Sr2NbBiO6 (Pmm2): setting the volume per atom by adjusting the pressure

The question was at which pressure the volume per atom of Sr2NbBiO6 (Pmm2) reaches 15.7 Å³, to within 0.1 Å³. I've tried to answer it with PBEsol calculations in VASP. I should mention that I'm limited to 0, 4, 8 and 12 GPa, and runs at any other setting aren't possible.

To begin with I did a run at 12 GPa and got 14.3 Å³. Because pressure lowers the volume per atom, a value that is too low tells you which side of the range to search. I therefore went to 8 GPa and got 14.8 Å³. Going by a straight line through the two most recent runs, the target should lie near 0.8 GPa. I used the nearest available setting, 0 GPa, which gave 16.6 Å³. Drawing a straight line through the last two results gives about 4.0 GPa for the target. The closest setting I could use was 4 GPa, and there the result was 15.7 Å³. That falls within the tolerance, so no further runs were needed.